Biaxial strain in the (001) plane needed for a given band gap in Si4SnC5 (Imm2)

At what biaxial strain in the (001) plane is the band gap of Si4SnC5 (Imm2) equal to 1.820 eV, within 0.010 eV? HSE06@PBE calculations in GPAW give the answer. Atomic positions and cells were first relaxed with PBEsol. The search is limited to -1, -0.5, 0, +0.5 and +1 %, as runs at other settings are not possible.

First run: 0 %, result 1.725 eV.

Too low. One point gives no direction, so the next run is at −1 %, with 1.591 eV.

By a straight line through the last two points, the target lies at about +0.71 %. +0.5 % is the nearest setting and gives 1.791 eV.

Still short of the target after a step in the right direction. At +1 % the result is 1.826 eV.

This meets the target of 1.820 eV within the tolerance, and the search ends after four runs.

By interpolation, 1.820 eV itself corresponds to about +0.914 %.

All runs described above are collected here in the order of execution.

\begin{tabular}{lr}
\hline
strain (\%) & band gap (eV) \\
\hline
0 & 1.725 \\
-1 & 1.591 \\
0.5 & 1.791 \\
1 & 1.826 \\
\hline
\end{tabular}